**Tuning the volume per atom of CuIrWMo (Pmm2) by strain along [010] under uniaxial stress**

We seek the strain along [010] under uniaxial stress that brings the volume per atom of CuIrWMo (Pmm2) to 14.51 Å³. The tolerance is 0.01 Å³. Calculations use PET-OMat-S in UPET. Calculations are available only at -1, 0, +1 and +2 %.

At +1 %, the result is 14.63 Å³. The value so far is too high. Since stretching a crystal usually gives it more volume, the next run uses 0 %. It gives 14.56 Å³. A straight line through the last two points meets the target near -0.7 %. We take -1 %, the nearest setting, which gives 14.51 Å³. This is within the tolerance of the target, so the search stops.